The task is to find the biaxial strain in the (10-10) plane at which the mean nearest-neighbour distance of Ga5BAs6 (P3m1) reaches 2.3489 Å, within 0.0020 Å. Calculations with GFN1-xTB in tblite answer it. Only -3, -1.5, 0, +1.5 and +3 % can be used. Other settings are not available for runs.

The opening run uses +3 %. It yields 2.3853 Å. The value so far is too high. It is known that stretching a crystal usually moves its atoms apart. The next setting is therefore +1.5 %. It gives 2.3837 Å. The change helped but was not enough. A run further on, at 0 %, gives 2.3825 Å.

The last step went the right way. It did not go far enough. The next run is at -1.5 %. It gives 2.3653 Å. A straight line through the last two runs reaches the target at about -2.9 %. The nearest available setting is -3 %. It gives 2.3485 Å. The target is met. The search ends here, after five runs.